Search for a target minimum direct gap among crystals of space group Cm

The question is which of 15 crystals of space group Cm has a minimum direct gap of 2.23 eV, within 0.10 eV. The minimum direct gap is calculated for one candidate at a time with r2SCAN in VASP.

The following table gives, for each candidate, the formation energy taken from earlier calculations.

```
candidate	formation energy (eV/atom)
AlIn7N8	-0.291
Ga2B3P2N3	-0.411
MgSnS3	-0.830
ZrHfN2O	-2.469
Si7SnC8	-0.162
In4As3P	-0.385
Al3InS6	-1.103
BeCd5SeS5	-0.799
MgZnCd2Se4	-0.938
BaSrP2O6	-2.609
HfGeSn2As4	-0.059
LaYO3	-3.805
GaAl3N4	-1.436
YScAl2N4	-1.573
AlIn3Sb4	-0.237
```

Earlier results for crystals of space group Cm show that those with a higher formation energy mostly have a smaller minimum direct gap. This guides the choice of candidates. The first calculation concerns ZrHfN2O. Its minimum direct gap comes out at 2.43 eV. Since the value exceeds the target, the next candidate should have a higher formation energy. The calculation for YScAl2N4, whose formation energy is -1.573 eV/atom, gives 2.19 eV. This lies within the tolerance, and the crystal is accordingly the one being looked for.